## Finding the biaxial strain in the (100) plane that gives Hg5TeS4 (I-4m2) a chosen volume per atom

Our task is to find the biaxial strain in the (100) plane at which Hg5TeS4 (I-4m2) has a volume per atom of 27.212 Å³, within 0.040 Å³. Calculations with LDA, run in CP2K, will answer it. We can carry out runs at 0, +1, +2 and +3 % and at no other settings.

At 0 %, the starting point, the result is 26.461 Å³. So far the value is too low. Physics gives a clear hint here: stretching a crystal usually gives it more volume. Following that hint, we move to +2 % and obtain 26.969 Å³. A straight line through the last two runs reaches the target at about +3.0 %. The nearest setting available is +3 %, which gives 27.231 Å³. This is within the tolerance, and the search ends here after three runs.

The table below lists all runs described above, in the order in which they were carried out.

| strain (%) | volume per atom (Å³) |
|---|---|
| 0 | 26.461 |
| 2 | 26.969 |
| 3 | 27.231 |